We want to know at which share of Li replaced by Na the density of LiH (rock salt) comes to 1.314 g/cm³, allowing a deviation of 0.030 g/cm³. Calculations with PBEsol in VASP give the answer. Calculations are available at 0, 25, 50, 75 and 100 % and at no other settings.

At 25 %, the first run gives a value of 1.036 g/cm³. The result lies too low. One point alone does not show the trend, so we add a run at 75 %, which yields 1.332 g/cm³. With this result close enough to 1.314 g/cm³, the search ends after two runs. Between the runs, an interpolation gives about 72.0 % as the point where the value equals 1.314 g/cm³ exactly.